# Which of the crystals of space group P-3m1 has the wanted density

Which of 11 crystals of space group P-3m1 has a density of 6.733 g/cm³, within 0.200 g/cm³? The density is calculated for one candidate at a time, with r2SCAN in GPAW. The following table lists the candidates with their mean atomic mass, known beforehand.

```
candidate  mean atomic mass (u)
Hf2SnO6                   63.52
AuPd                     151.69
Lu2YCd3                  129.35
Zr4SeC2S                  62.49
AlMoN2                    37.74
Sn2PbS3                   90.13
Sn2PbTe3                 137.90
Sn2PbSe3                 113.59
TaVC                      81.30
Ti3Nb3C4                  47.04
CaBe2P2                   24.01
```

We choose candidates using a trend in earlier results for crystals of space group P-3m1. In these, the density is mostly higher when the mean atomic mass is higher.

The first candidate is AuPd. Its density comes out at 15.207 g/cm³. This is too high, so the next candidate has a lower mean atomic mass: AlMoN2, with 37.74 u. It gives 6.809 g/cm³. This matches the target of 6.733 g/cm³. The search stops with this crystal.